For Ni2PdPtSi4 (Pm), we look for the biaxial strain in the (010) plane that brings the density to 8.399 g/cm³, allowing a tolerance of 0.010 g/cm³. Each run is a PBEsol calculation in VASP. For this question, results are available only for -2, -1, 0, +1 and +2 %.

We begin at +2 %, which gives 8.168 g/cm³.
The result is too low. Physics helps with the next choice here: stretching a crystal usually lowers its density. Following this, we move to +1 %, which gives 8.220 g/cm³.
A straight line through the last two runs reaches the target at about −2.4 %. The nearest setting available is −2 %, which gives 8.396 g/cm³.
This is within the tolerance, so the search ends here.